Using WC in Quantum ESPRESSO, candidates from 10 crystals that contain aluminium are calculated one after another to find an effective hole mass of 0.350 mₑ, within 0.030 mₑ.

Each candidate's band gap, known from earlier calculations, appears in the following table.

```
candidate         structure  band gap (eV)
InAlSb2                P3m1           0.40
ScAlO3                 R-3c           3.99
YAlO3      cubic perovskite           2.81
Al3InP4               P-43m           1.63
AlInO3                  R-3           2.56
Al2PN                Pmc2_1           0.48
AlP             zinc blende           1.44
AlIn3P4               P-43m           1.12
LaScAl2O6               R32           3.80
AlInP2                P-4m2           1.48
```

The choice draws on earlier results for crystals that contain aluminium: those with a larger band gap mostly show a larger effective hole mass.

For AlIn3P4, the first candidate, the effective hole mass comes out as 0.213 mₑ. This is too low, so a crystal with a larger band gap is next: AlP, with 1.44 eV. It gives 0.335 mₑ. With this result, the crystal sought has been found.